Using PBE+D3 in SIESTA 5.4.2, we will search for the pressure at which the density of Ga3InSb4 (Amm2) comes to 5.49 g/cm³, allowing a deviation of 0.02 g/cm³. For this question, the allowed settings are 0, 1, 2 and 4 GPa. A run at any other setting is not possible.

As a first run, we take 0 GPa. This gives 5.38 g/cm³. So far the value is too low. Since pressure raises the density, the next setting should lie on the side this points to, so we try 2 GPa. It gives 5.60 g/cm³.

Next, we draw a straight line through the last two points. It meets the target near 1.0 GPa, so we run at 1 GPa, the closest setting, and get 5.50 g/cm³. That is within the tolerance of the target, so the search is finished.

All of the runs discussed so far are collected in the following table, from first to last.

| pressure (GPa) | density (g/cm³) |
|---|---|
| 0 | 5.38 |
| 2 | 5.60 |
| 1 | 5.50 |